# A screen of crystals of space group P-4m2 by Debye temperature

We looked among 17 crystals of space group P-4m2 for one whose Debye temperature came to 211 K, within 30 K, calculating one candidate after another with r2SCAN in VASP. Earlier calculations had already given the volume per atom of each candidate, as listed below.

| candidate | volume per atom (Å³) |
|---|---|
| In2AsP | 27.080 |
| Si7Ge | 20.404 |
| Al3CuAs2Se2 | 22.228 |
| Si2GeSn | 24.154 |
| SiGe3 | 22.121 |
| AlGaIn2Sb4 | 32.084 |
| HgCdTe2 | 35.410 |
| SiSn3 | 31.163 |
| InAlN2 | 12.785 |
| AlInB2N4 | 9.021 |
| GeSiC2 | 11.102 |
| GaInAs2 | 25.536 |
| MgHgTe2 | 34.602 |
| GaTlSb2 | 32.909 |
| SiC3 | 7.999 |
| Sc2AlInN4 | 13.678 |
| Si3C | 14.686 |

Previous calculations on crystals of space group P-4m2 had shown a tendency for the Debye temperature to be lower when the volume per atom was larger. That tendency guided which candidate came next.

First came Sc2AlInN4, and its Debye temperature turned out to be 488 K. With the result too high, the next pick was SiGe3, whose volume per atom was larger at 22.121 Å³. It gave 418 K. The value was too high, pointing to a larger volume per atom. The next candidate, In2AsP with 27.080 Å³, gave 276 K. According to a linear estimate, the target corresponded to a volume per atom of about 29.350 Å³. The best match left was SiSn3, at 31.163 Å³, giving 260 K. Since the value was above the target, AlGaIn2Sb4 was tried next, with a larger volume per atom of 32.084 Å³. The result was 238 K. AlGaIn2Sb4 met the target with 238 K, after five runs.